## The hunt for a set band gap among crystals that contain calcium

Calculations with r2SCAN in VASP 6.6.1 are made one candidate at a time, to find which of 11 crystals that contain calcium has a band gap of 4.0 eV, within 0.2 eV.

For every candidate, the volume per atom is known from previous calculations:

| candidate | structure | volume per atom (Å³) |
|---|---|---|
| Ca3GaO | Pm-3m | 21.91 |
| Ca2Mg4Bi3P | P3m1 | 27.80 |
| CaMoO4 | I4_1/amd | 14.98 |
| Ca5Mg3C16 | Fmmm | 15.65 |
| Ca2GeO4 | I4/mmm | 11.71 |
| CaSi2 | P4_132 | 21.43 |
| BaCaScNbO6 | R3 | 13.35 |
| CaSnO3 | R3m | 13.15 |
| Ca2ZrTiO6 | C2/m | 12.19 |
| BaCaTiO4 | I4mm | 14.12 |
| CaSnSe2 | P4/mmm | 26.83 |

Guided by earlier results for crystals that contain calcium, the search relies on the finding that those with a larger volume per atom mostly show a smaller band gap.

To begin, Ca5Mg3C16 is calculated. Its band gap is 2.3 eV. Since the value is below the target, Ca2GeO4 follows, its volume per atom of 11.71 Å³ being smaller. It returns 3.9 eV. This is the crystal the search was looking for, found after two runs.